ScInN2 (C2): share of In replaced by Ga needed for a given density

At which share of In replaced by Ga does the density of ScInN2 (C2) reach 6.5 g/cm³, within 0.1 g/cm³? PET-OMat-S+D3(BJ) calculations in UPET answer this. The answer is limited to the computed settings, which are 0, 33.3, 66.7 and 100 %.

A first calculation at 33.3 % yields 6.3 g/cm³. The value is below the target. With one point the direction is unknown, so the next run is at 0 %, giving 6.5 g/cm³. With 6.5 g/cm³ at 0 %, the result is within tolerance, and the search ends after two runs.